Calculations with r2SCAN in GPAW 26.7.0 search 15 crystals of space group Imm2 for a minimum direct gap of 3.630 eV, within 0.100 eV, one candidate at a time. Earlier calculations give the formation energy of each candidate, as the table below lists.

```
candidate   formation energy (eV/atom)
SiC2                              0.16
ZnCdHgTe3                        -0.44
Si3Ge2Sn                          0.08
Si2Ge2SnC                         0.18
SiC                               0.20
YScAlN3                          -1.64
MgSc2HfO6                        -3.47
TiSi2GeO8                        -2.61
Zn2SiH2O5                        -1.85
Cd2HgTe2S                        -0.47
Sc3AlInN5                        -1.48
GaIn2As3                         -0.41
MgZn2Hg2S5                       -0.83
MgZn2Se3                         -1.05
Si4SnC5                          -0.06
```

Earlier results for crystals of space group Imm2 show that those with a higher formation energy mostly have a smaller minimum direct gap, and this guides the choice of the next candidate.

The search starts with Sc3AlInN5, whose minimum direct gap comes out at 1.470 eV. Since the value is too low, the search moves to MgSc2HfO6, whose formation energy is lower at -3.47 eV/atom. Its result is 3.602 eV. This meets the target of 3.630 eV, so this crystal is the one sought.